# Finding the pressure that gives CsLaMoO5 (P4/nmm) a chosen lattice parameter c

The question is which pressure brings the lattice parameter c of CsLaMoO5 (P4/nmm) to 8.200 Å, within 0.050 Å. Runs with PBEsol in VASP 6.6.1 are used to find it. Runs could be carried out at 0, 3, 6 and 9 GPa and at no other setting.

The search begins at 9 GPa, which gives 7.613 Å.

The last result was too low. The correction follows from the fact that pressure usually shortens the lattice parameters. The next run was made at 3 GPa. This gave 8.168 Å.

With this result, the target of 8.200 Å is met within the tolerance. The search is complete.